### Selecting a crystal by surface energy from films with (010) faces that contain silicon

I searched 11 films with (010) faces that contain silicon for a surface energy of 2.5 J/m² within 0.1 J/m². The surface energy of each candidate was computed individually with PBEsol in VASP. The table below lists the mean nearest-neighbour distance of each candidate, taken from earlier calculations.

```json
[
  {"candidate": "TiPdSi2(010)", "crystal structure": "Pmc2_1", "film": "9.5 Å", "mean nearest-neighbour distance (Å)": 2.41},
  {"candidate": "HfSiO4(010)", "crystal structure": "Cmmm", "film": "13.0 Å", "mean nearest-neighbour distance (Å)": 1.85},
  {"candidate": "ZrHfPdPtSi2(010)", "crystal structure": "Pmc2_1", "film": "15.1 Å", "mean nearest-neighbour distance (Å)": 2.55},
  {"candidate": "Ga2SiGeO7(010)", "crystal structure": "Cm", "film": "12.4 Å", "mean nearest-neighbour distance (Å)": 1.73},
  {"candidate": "TiSiO4(010)", "crystal structure": "Cmmm", "film": "6.3 Å", "mean nearest-neighbour distance (Å)": 1.79},
  {"candidate": "TiCoSi(010)", "crystal structure": "Pnma", "film": "3.7 Å", "mean nearest-neighbour distance (Å)": 2.33},
  {"candidate": "Si3Sn2C(010)", "crystal structure": "Imm2", "film": "11.8 Å", "mean nearest-neighbour distance (Å)": 2.23},
  {"candidate": "Si2CSO(010)", "crystal structure": "Cc", "film": "6.2 Å", "mean nearest-neighbour distance (Å)": 1.78},
  {"candidate": "Ti2NiPtSi2(010)", "crystal structure": "P2_1/m", "film": "7.4 Å", "mean nearest-neighbour distance (Å)": 2.38},
  {"candidate": "ZrTiSi4(010)", "crystal structure": "Amm2", "film": "5.4 Å", "mean nearest-neighbour distance (Å)": 2.51},
  {"candidate": "CoCuSi2(010)", "crystal structure": "Pmc2_1", "film": "5.6 Å", "mean nearest-neighbour distance (Å)": 2.30}
]
```

In earlier results for films with (010) faces that contain silicon, those with a larger mean nearest-neighbour distance mostly had a higher surface energy. I relied on this when choosing the next candidate.

I began with Si2CSO(010), which gave -0.2 J/m². To bring the value up, I chose ZrHfPdPtSi2(010), whose mean nearest-neighbour distance is larger at 2.55 Å. Its result was 2.5 J/m². This crystal is the one that was sought, and the search ended after two runs.